Calculations with MACE-MPA-0 in MACE 0.3.16 were used to find the pressure that brings the density of Li2AuBi (F-43m) to 9.7 g/cm³ within 0.1 g/cm³. Within this data set, the setting takes the values 0, 2.5, 5 and 7.5 GPa only.

The initial calculation at 0 GPa yields 8.9 g/cm³.

The value obtained so far is too low, and pressure raises the density. The search therefore moved to 5 GPa, where the result is 9.7 g/cm³.

With this result inside the tolerance, the search is complete. It required two runs.